# Identifying a crystal with a prescribed mean nearest-neighbour distance among crystals that contain gallium

Which of 9 crystals that contain gallium has a mean nearest-neighbour distance of 2.475 Å, within a tolerance of 0.020 Å? To answer this, the mean nearest-neighbour distance of individual candidates is calculated in turn with PBEsol in VASP. The following table lists the known mean atomic mass of each candidate.

| candidate | structure | mean atomic mass (u) |
|---|---|---|
| Ga2AsP | Pmc2_1 | 61.3 |
| Sc3Al3Ga2N8 | Cmm2 | 29.2 |
| Ga3TlS4 | I422 | 67.7 |
| AlGa2In2As5 | P1 | 77.1 |
| CrGa4 | Immm | 66.2 |
| GaAl3N4 | Amm2 | 25.8 |
| Al2GaIn3As6 | P3m1 | 76.5 |
| Ga2In3As4P | R3m | 81.5 |
| Al3GaSb3P | Pm | 68.4 |

In selecting candidates, use is made of the observation, based on earlier results for crystals that contain gallium, that a higher mean atomic mass is mostly associated with a larger mean nearest-neighbour distance. The first candidate is Sc3Al3Ga2N8, with a mean nearest-neighbour distance of 1.957 Å. To raise the result, a candidate with a higher mean atomic mass is selected, namely Al3GaSb3P (68.4 u). It yields 2.520 Å. Linear estimation from the two latest results indicates a mean atomic mass of about 65.3 u. Of those remaining, CrGa4 (66.2 u) is the nearest, and it gives 2.449 Å. The result is below the target, which points to a crystal with a higher mean atomic mass. For Ga3TlS4, with a mean atomic mass of 67.7 u, the value obtained is 2.482 Å. As this value is within the tolerance of the target, the search is concluded, and this crystal is the one sought.